The aim is to establish, by PET-MAD-S 1.6 calculations in UPET, the biaxial strain in the (110) plane at which the mean nearest-neighbour distance of Zn4CdS5 (I-4m2) equals 2.3649 Å to within 0.0009 Å. For this study, calculations are possible at 0, +1, +2 and +3 % and at no other setting.

We began at 0 %, which gives 2.3586 Å. The value so far is too low. Since stretching a crystal usually moves its atoms apart, the next setting is +2 %, on the side this indicates. It gives 2.3707 Å.

A straight line through the last two runs suggests +1.0 %. The nearest setting that can be used is +1 %, giving 2.3649 Å. This is within tolerance of the target, so the search ends after three runs.